Among 14 crystals of space group P4mm, which one has a mean nearest-neighbour distance of 3.0993 Å, to within 0.0400 Å? Each candidate is calculated in turn with vdW-DF-cx, using SIESTA.

The following table gives the known mean atomic mass for each candidate.

| candidate | mean atomic mass (u) |
|---|---|
| Mn4Te3Se | 85 |
| Cr4Te3Se | 84 |
| LiNbO3 | 30 |
| Cu4Te3Se | 89 |
| MgPbO2 | 66 |
| ZnSnSe2 | 86 |
| TiCu2W | 90 |
| La2Al6AgAu | 74 |
| CuSnO2 | 54 |
| In2BiSb | 140 |
| BaCaSn2O6 | 51 |
| NaInBrCl | 63 |
| ZnSnO2 | 54 |
| HgSnS2 | 96 |

To guide the choice, we rely on earlier results for crystals of space group P4mm: where the mean atomic mass is higher, the mean nearest-neighbour distance is mostly larger as well. Our first candidate, BaCaSn2O6, gives 2.1795 Å. This is too low, so the next candidate should have a higher mean atomic mass: HgSnS2, with 96 u. It gives 2.6612 Å. A linear estimate from the last two results suggests a mean atomic mass of about 137 u. Among those left, In2BiSb is nearest, with 140 u. Its result is 3.0782 Å. The target of 3.0993 Å is met within the tolerance, so this is the crystal we wanted.